So we have 14 single layers to pick from. Target electron affinity: 4.1 eV, tolerance 0.1 eV. Calculations are rSCAN in VASP, one crystal at a time. We didn't relax the structures in this step. They'd been relaxed with PBEsol before. We already know the band gap of each candidate from earlier calculations. Here they are.

```
candidate  band gap (eV)
WMoTe4              1.27
As2O3               4.58
WMoSe4              1.66
GaS                 3.01
NbReWMoS8           1.24
CdAsO3              1.65
GaIn2Se3            2.11
PtS2                2.05
WMoS4               1.93
PtSnSe4             1.05
As2Se3              1.64
ZnSnI6              1.17
NbReW2S8            1.18
ZnSnI4Br2           1.47
```

Here is a useful trend. Among single layers, when the band gap is larger, the electron affinity is mostly smaller. Earlier results show this. We follow it. For As2O3, the electron affinity is 1.8 eV. That's our starting point. That's below the target. We go for a smaller band gap: PtS2, with 2.05 eV. Result: 4.6 eV. A linear estimate from the last two results says: band gap near 2.50 eV. The nearest candidate left is GaIn2Se3, with 2.11 eV. Result: 4.1 eV. So this is the crystal we were looking for.